Finding the biaxial strain in the (001) plane that gives FeCo6Pt7 (P4/mmm) a chosen volume per atom

We want to find the biaxial strain in the (001) plane at which FeCo6Pt7 (P4/mmm) has a volume per atom of 13.46 Å³, give or take 0.01 Å³. The runs use PBE in the unnamed code. For this question the available settings are -1.5, -1, -0.5 and 0 %. Intermediate values cannot be run.

The first run, at -1 %, gives 13.48 Å³.

The result so far is too high, and stretching a crystal usually gives it more volume. On that basis the search continues with -1.5 %, which returns 13.42 Å³. No setting reaches the target of 13.46 Å³ within the tolerance. The neighbouring settings -1.5 % and -1 % give results on either side of it, but neither is close enough. The closest is -1 %, with 13.48 Å³. A straight line between the two results reaches the target at about -1.17 %.